# Which of the crystals of space group R3m has the wanted minimum direct gap

Which of 10 crystals of space group R3m has a minimum direct gap of 1.35 eV, within 0.10 eV? The minimum direct gap is calculated with optB86b-vdW in VASP, one candidate at a time. Structure relaxation was done separately, with PBEsol. For guidance, here is the known mean atomic mass of each candidate:

```
candidate  mean atomic mass (u)
Al2GaInP4                    45
CaTi2PbO6                    44
Ge2TeS                       76
BaCaTi2O6                    37
AlInAs2                      73
Si3SnO8                      28
GeTe                        100
ScInN2                       47
Si3GeO8                      24
SrCaTi2O6                    32
```

We rely on a trend seen in crystals of space group R3m. There, the minimum direct gap is mostly smaller when the mean atomic mass is higher. The trend applies only to crystals of space group R3m. For the first candidate, CaTi2PbO6, the minimum direct gap is 2.48 eV. Too high. Next comes AlInAs2, whose mean atomic mass is higher at 73 u. Its result is 0.54 eV. Since the result is too low, the next choice is ScInN2, with a lower mean atomic mass of 47 u. The calculation gives 1.39 eV. Its result lies within the tolerance of the target value, 1.35 eV. This crystal is the one sought.